For C (diamond), the aim is a minimum direct gap of 9.622 eV within 0.100 eV. The thickness of a hydrogen-capped film with (110) faces is varied, and each setting is calculated with non-SCC DFTB+LJ in DFTB+ 25.1. The calculations are restricted to the following settings: 3.8, 10.1, 16.4 and 22.7 Å.

A first calculation at 16.4 Å gives a value of 7.769 eV. That result is too low. To see which direction raises it, a second run is made at 10.1 Å, giving 8.064 eV. Since the result is closer but still short of the target, we continue to 3.8 Å, which yields 9.632 eV. The result is close enough to the target of 9.622 eV, and the search stops after three runs.